Question: at which pressure does the lattice parameter a of ZrAl2PbO6 (P4/mmm) reach 3.6113 Å, within 0.0040 Å? Answered with PET-OMAD-S calculations in UPET. Only the settings 0, 4, 8, 12 and 16 GPa are open for runs.

First run at 0 GPa: 3.6903 Å. The value so far is too high. Since pressure usually shortens the lattice parameters, the next setting is 4 GPa, which gives 3.6686 Å. A straight line through the last two runs reaches the target at about 14.6 GPa. Nearest available setting: 16 GPa, giving 3.6123 Å. This meets the target within the tolerance, and no further runs are needed.